The question addressed here is at which biaxial strain in its plane the mean nearest-neighbour distance of ZrVSe4 (single layer) reaches 2.5827 Å, within 0.0010 Å, and calculations with GPAW at the PBE level are used to answer it. In practice this question can only be addressed at 0, +1.2, +2.4 and +3.6 %, since these are the only settings at which runs are possible.

The opening run is made at 0 % and returns 2.5749 Å.
The result so far was too low, and since stretching a crystal usually moves its atoms apart, the next run used +1.2 %, which gave 2.5823 Å.
The result is therefore close enough to the target, and the search concluded after two runs.